The question is at which biaxial strain in the (0001) plane the density of WN (WC type) reaches 16.01 g/cm³, within 0.03 g/cm³. Calculations with PET-MAD-S 1.6 in UPET provide the answer. Calculations are available only at 0, +1, +2 and +3 %, so the search is confined to these settings.

At 0 %, the initial run yields 16.21 g/cm³. Because stretching a crystal usually lowers its density, a result that is too high points to the side of the range where +2 % lies, and the run at that setting gave 15.84 g/cm³.

From the last two runs, a linear estimate puts the target at roughly +1.1 %. The closest setting that can be used is +1 %, where the value is 16.02 g/cm³. That result falls within the tolerance, which brought the search to an end.